Picking out one of the crystals that contain germanium by its minimum direct gap

The search covers 15 crystals that contain germanium, looking for a minimum direct gap of 2.24 eV within 0.10 eV, and each candidate is calculated individually with PBEsol in GPAW 26.7.0.

Here are the values of volume per atom for the candidates, all from earlier calculations:

```
candidate                   volume per atom (Å³)
Zr2SiGeO8 (Pm)                            10.655
TiGeO4 (P321)                             19.432
Hf5GeN8 (R-3m)                            12.676
ZnTl2GeSe4 (I-42m)                        25.068
CsRbGe2I6 (P4/mmm)                        40.279
TiGeSeO2 (Pmm2)                           15.519
TiGe2SnO6 (R3m)                           12.792
Mg2ZnGeO4 (P4mm)                          11.161
YTaGe2O6 (Fm-3m)                          13.918
TiGeO3 (Amm2)                             12.003
CsGeCl3 (cubic perovskite)                28.083
GePbO2 (Cmc2_1)                           15.927
CaGeSe3 (R3c)                             28.355
GeSnO4 (I-4)                              18.679
Si5Ge3 (Pm)                               21.098
```

Since earlier results for crystals that contain germanium show that a larger volume per atom mostly comes with a smaller minimum direct gap, that relation is used to decide which candidate to try.

For the first candidate, CsGeCl3, the calculated minimum direct gap is 0.54 eV.

The result is too low, so a crystal whose volume per atom is smaller comes next. That is YTaGe2O6 (13.918 Å³), which gives 1.32 eV.

Being too low, this calls for a candidate with a volume per atom that is smaller. Zr2SiGeO8, at 10.655 Å³, gives 2.31 eV.

Since this meets the target value 2.24 eV, the search is finished.